# Adjusting the share of S replaced by Se to reach a target band gap in In2S3 (Cc)

Our goal is a band gap of 1.56 eV for In2S3 (Cc), within 0.02 eV, and the setting we can change is the share of S replaced by Se. We find it by running r2SCAN calculations in the unnamed code. To answer this, we work with a short list of settings: 0, 33.3, 66.7, 83.3 and 100 %. No other settings can be used for the runs.

The first run, at 0 %, gives 2.09 eV. With 66.7 %, the next run gives 1.68 eV. We chose this setting because the first run, made at one end of the range, gave a value that was too high, which leaves only the settings on one side. The last two runs define a straight line, and that line reaches the target near 86 %. The closest setting on offer is 83.3 %. It gives 1.55 eV. That result lies within the tolerance, and we can stop here. The search took three runs.